# The hunt for a set transverse speed of sound among crystals of the Cu3Au type

Which of 13 crystals of the Cu3Au type has a transverse speed of sound of 2.84 km/s, within 0.05 km/s? Calculations with rev-vdW-DF2 in CP2K, one candidate at a time, can find out.

Each candidate comes with a known mean atomic mass, shown in the following table.

```
candidate	mean atomic mass (u)
LuIn3	129.9
Pd3Sn	109.5
LuGa3	96.0
Al3Rh	46.0
Cu3Pt	96.4
TaPd3	125.1
ZrPd3	102.6
LuAl3	64.0
LaSn3	123.8
LaPd3	114.5
Ag3Pt	129.7
YPd3	102.0
Pd3Pb	131.6
```

For crystals of the Cu3Au type, earlier calculations suggest that the transverse speed of sound is mostly lower when the mean atomic mass is higher. The choice of candidates follows that trend.

To begin, LaPd3 is calculated. Its transverse speed of sound is 2.20 km/s.

Since the value is below the target, Cu3Pt follows, its mean atomic mass of 96.4 u being lower. It returns 2.13 km/s.

The rule of thumb fails for Cu3Pt, whose result moves away from the target. Something besides mean atomic mass matters, so more candidates follow. To bring the value up, a crystal with a lower mean atomic mass is chosen: Al3Rh, at 46.0 u. It gives 2.86 km/s.

This crystal fits, and the search ends here.